At what pressure does the density of Fe8Co7Ni (P4/mmm) come to 8.506 g/cm³, within a tolerance of 0.020 g/cm³? Calculations with MACE-MPA-0 in MACE are used to find out. Calculations for this entry are available only at 0, 3, 6 and 9 GPa.

The first run, at 0 GPa, gives 8.157 g/cm³.

The value so far is too low, and since pressure raises the density, the next setting to try is 3 GPa, which gives 8.277 g/cm³.

Taking a straight line through the previous two runs, the target falls at about 8.7 GPa, and the closest setting that can be used, 9 GPa, produces 8.505 g/cm³.

The value is close enough to the target of 8.506 g/cm³, which ends the search after three runs.